The question is at which shear strain between [001] and [110] the mean nearest-neighbour distance of VMn (CsCl type) comes to 2.423 Å, within 0.004 Å. It was answered by calculations with PBEsol using VASP. Results can be obtained at 0, +1.8, +3.6 and +5.4 %, and at no other settings.

The calculation at 0 %, the first of the series, gave 2.457 Å.

Since the first run, at the outermost setting, gave too high a value, only one direction was left open. Accordingly, +1.8 % was examined next, and 2.436 Å was obtained.

According to a straight line through the two latest results, the target lies at about +2.9 %. At +3.6 %, the nearest possible setting, 2.415 Å was obtained.

Between +1.8 % and +3.6 %, two neighbouring settings, the target of 2.423 Å is passed, but neither result lies within the tolerance. The nearer one belongs to +3.6 % and amounts to 2.415 Å. On a straight line between the two, the target would be reached at about +2.9 %.